Formation energy screening across crystals of space group I4mm

Among 10 crystals of space group I4mm, I searched for a formation energy of -1.3504 eV/atom within 0.0800 eV/atom, running rev-vdW-DF2 in VASP for one candidate at a time.

Each candidate already has a calculated volume per atom from earlier work. These are the values:

| candidate | volume per atom (Å³) |
|---|---|
| MgGe2SnO4 | 15.5 |
| InCuSi | 17.4 |
| TiCuPbO4 | 12.4 |
| InAuSi | 20.0 |
| InNiSi | 16.3 |
| Hg2ICl | 32.0 |
| InAgSi | 19.5 |
| GeSnO2 | 16.2 |
| SnPb3O4 | 19.8 |
| TiZnPbO4 | 13.4 |

For crystals of space group I4mm, previous results show a trend: larger volume per atom, mostly higher formation energy. The choice of candidates follows it.

TiZnPbO4 first: -1.7950 eV/atom.

Below target, so the next candidate has a larger volume per atom: GeSnO2 at 16.2 Å³. It gives -1.3310 eV/atom.

This crystal meets the target within the tolerance. Total: two runs.